We want to find, among 15 films that contain antimony, one with an electron affinity of 4.221 eV, give or take 0.040 eV. Candidates are calculated one after another with HSE06+D3(BJ) in VASP. For the structures, we used geometries relaxed with PBEsol. Earlier calculations give the following band gaps for the candidates.

| candidate | crystal structure | film | band gap (eV) |
|---|---|---|---|
| GaInSb2(100) | Pmn2_1 | 8.9 Å | 1.538 |
| In3Sb2P(010) | Imm2 | 13.4 Å | 1.045 |
| GaInSbP(11-20) | R3m | 4.2 Å | 2.107 |
| AlGaSbP(11-20) | P3m1 | 4.1 Å | 2.264 |
| Al2Ga3Sb5(100) | Imm2 | 8.7 Å | 1.209 |
| Al2In3SbAs4(010) | Cm | 6.4 Å | 0.871 |
| BiSbTe2S(010) | Cm | 8.4 Å | 0.987 |
| Al5Sb2P3(100) | I-4m2 | 4.1 Å | 1.925 |
| Al4GaSb5(100) | Imm2 | 8.7 Å | 1.271 |
| Zn2Si2Sb2AsP(11-20) | – | 8 Å, P at the surface | 0.934 |
| AlB2Sb2As(11-20) | P3m1 | 7.6 Å | 1.067 |
| AlGa2InSb4(11-20) | P3m1 | 11.0 Å | 1.407 |
| In3SbP2(100) | I-4m2 | 6.5 Å | 0.655 |
| In2B2SbP3(11-20) | – | 7 Å, Sb at the surface | 0.986 |
| Zn2Si2BiSb2As(11-20) | – | 8 Å, Bi at the surface | 0.581 |

For films that contain antimony, previous results suggest that the electron affinity is usually smaller when the band gap is larger. This steers the search. We start with In3SbP2(100), which gives 4.386 eV. Too high, then, so we look for a larger band gap and pick Al2In3SbAs4(010) (0.871 eV). The result is 4.561 eV. Contrary to the rule of thumb, Al2In3SbAs4(010) takes us further from the target. The band gap evidently does not decide everything, and we carry on. Since the value is too high, a crystal with a larger band gap comes next. That is Al4GaSb5(100), at 1.271 eV, and it yields 3.951 eV. The linear estimate from the last two results is a band gap of about 1.094 eV. The closest remaining candidate is AlB2Sb2As(11-20), at 1.067 eV, which gives 4.237 eV. This is the crystal in question, found after four runs.